Searching crystals of three elements for a desired band gap

The question here is which of 10 crystals of three elements has a band gap of 3.2 eV to within 0.1 eV. We calculate the band gap candidate by candidate with PBEsol+D3(BJ), using Quantum ESPRESSO 7.5. Before the calculations reported here, each structure was relaxed with PBEsol.

The table below gives the mean atomic mass of each candidate, which is known beforehand.

| candidate | structure | mean atomic mass (u) |
|---|---|---|
| Mg3ZnSe4 | C2/m | 57 |
| NaInO2 | R-3m | 42 |
| In5C3N | P6_3mc | 69 |
| Al3GaO6 | R3 | 25 |
| Mg3ZnO4 | C2/m | 25 |
| Mg3ZnS4 | C2/m | 33 |
| Na8SeS3 | Pm-3m | 30 |
| SnSiO4 | P2_1 | 35 |
| La4B2O5 | C2/m | 60 |
| Hg4TeSe3 | Pmm2 | 146 |

For crystals of three elements, earlier results indicate that the band gap is mostly smaller where the mean atomic mass is higher. We rely on this when choosing candidates.

1. Calculating Mg3ZnSe4 first, we find a band gap of 0.8 eV.
2. The value lies below the target, so we move to Al3GaO6, whose lower mean atomic mass of 25 u should help. It gives 4.8 eV.
3. A straight line through the last two results puts the target at a mean atomic mass of about 38 u. Of the candidates left, SnSiO4 comes nearest, with 35 u, and it gives 3.1 eV.

The result falls within the tolerance, so this is the crystal the search was after.